For GaInSe2 (P3m1), the biaxial strain in the (0001) plane giving a minimum direct gap of 0.61 eV within 0.02 eV is sought through PBE+D3(BJ) calculations in GPAW. We considered exclusively the values -0.75, 0, +0.75 and +1.5 %.

We start at 0 % and obtain 0.46 eV. This is too low, and one run does not indicate the direction, so a second run at +0.75 % follows. It gives 0.32 eV. A straight line through the last two runs reaches the target near -0.80 %. The nearest available setting, -0.75 %, gives 0.61 eV. The result agrees with the target of 0.61 eV within the tolerance, and the search is complete.